At which pressure does the entropy at 298 K of In2Au (antifluorite) reach 44.84 J/(K·mol of atoms), within 0.10 J/(K·mol of atoms)? We answer this with PBEsol calculations in Quantum ESPRESSO 7.5. The choice is limited to 0, 1, 2, 3 and 4 GPa, the only settings at which runs can be made.

We start at 0 GPa and get 46.59 J/(K·mol of atoms). The first result, taken at an end of the range, was too high. That leaves settings on one side only, so we go on with 1 GPa, which yields 45.96 J/(K·mol of atoms). Draw a straight line through the last two results: it hits the target near 2.8 GPa. The nearest setting we can use is 3 GPa, and it gives 44.82 J/(K·mol of atoms). That is close enough to the target of 44.84 J/(K·mol of atoms), and we are done after three runs.